## Searching crystals of space group R-3m for a target Debye temperature

The aim is a Debye temperature of 746.9 K (within 40.0 K) among 14 crystals of space group R-3m. PET-OMAD-S calculations in UPET 0.3.1 treat one candidate at a time.

Below, the candidates are listed with their known mean atomic mass.

```
candidate   mean atomic mass (u)
ScAlP2                     33.47
CuIr                      127.88
KScO2                      29.01
TaNbSi2                    82.51
Hf3Ge3N8                   61.82
YHfN2                      73.85
AuPd4                     124.53
CuSbS2                     62.36
TiB12C2                    13.44
Ti2AlB6                    20.84
TiNb2B6                    33.17
Mg3ZnSi2O8                 23.03
LiLa2Ag3                  101.39
TlBiSe2                   142.83
```

For crystals of space group R-3m, earlier results show that a higher mean atomic mass mostly goes with a lower Debye temperature. This trend guides the choice of the next candidate.

For LiLa2Ag3, the first candidate, the calculated Debye temperature is 246.5 K. A lower mean atomic mass is needed, and ScAlP2 (33.47 u) is calculated next, returning 509.9 K. Since the value is too low, TiB12C2 is tried next, having a lower mean atomic mass of 13.44 u. It yields 1236.6 K. Linear estimation from the latest pair suggests a mean atomic mass near 26.94 u, so KScO2 (29.01 u) is next, yielding 586.3 K. The linear estimate for mean atomic mass is about 25.16 u. Of the remaining candidates, Mg3ZnSi2O8 (23.03 u) is nearest and returns 763.7 K. With this, the crystal sought is found after five runs.